This page records a search for the pressure that brings the volume per atom of Se (C2/m) to 22.90 Å³ (tolerance 0.04 Å³), using r2SCAN in VASP 6.6.1. The only settings available for runs are 0, 0.5, 1 and 2 GPa.

First run: 1 GPa, result 22.52 Å³. The result so far is too low. Since pressure lowers the volume per atom, I moved to 0 GPa, which gives 22.92 Å³. This meets the target of 22.90 Å³ within the tolerance, and I stopped after two runs.